### Determination of the biaxial strain in the (010) plane at which Al2GaInN4 (Pm) attains a specified density

The biaxial strain in the (010) plane at which the density of Al2GaInN4 (Pm) reaches 5.043 g/cm³, within 0.008 g/cm³, is sought. It is determined by calculations with PBEsol in VASP 6.6.1. No settings other than 0, +0.75, +1.5 and +2.25 % are available for runs.

The first run, at 0 %, gives 5.151 g/cm³.

So far the value is too high. It is known that stretching a crystal usually lowers its density, and the search is therefore moved to +1.5 %, where 5.048 g/cm³ results. The result agrees with the target, 5.043 g/cm³, to within the tolerance. The search is therefore stopped.